## Setting share of Si replaced by Ge so that ZrSi2 (Cmcm) has the wanted maximum zone-centre vibration frequency

Question: at which share of Si replaced by Ge does the maximum zone-centre vibration frequency of ZrSi2 (Cmcm) reach 443.2 cm⁻¹, within 8.0 cm⁻¹? Answered with PET-MAD-S 1.6 calculations in UPET. Runs are limited to 0, 12.5, 62.5, 87.5 and 100 %.

Run 1 at 100 % yields 248.3 cm⁻¹. With the first run at one end of the range and its value too low, there is only one direction left to search. 62.5 % comes next and yields 354.3 cm⁻¹. A straight line through the last two runs reaches the target at about 31 %. Nearest available setting: 12.5 %, giving 422.8 cm⁻¹. Continuing in the same direction to 0 % gives 442.2 cm⁻¹. This meets the target within the tolerance, and no further runs are needed.